The aim was to find the share of S replaced by Se at which the mean nearest-neighbour distance of CaS (rock salt) reached 2.9004 Å, within 0.0060 Å. Calculations with r2SCAN in VASP were used. Runs were possible only at 0, 25, 50, 75 and 100 %.

The first run, at 50 %, gave 2.9131 Å. The value was above the target. With a single run the direction was unknown, so a second run followed at 100 %, giving 2.9716 Å. The last step went the wrong way, so the next run was at 25 %, on the other side. It gave 2.8821 Å. Results for the neighbouring settings 25 % and 50 % fell on either side of 2.9004 Å, both outside the tolerance, so no setting was found. Interpolating linearly gave about 40 %. The closest run was 50 %, with 2.9131 Å.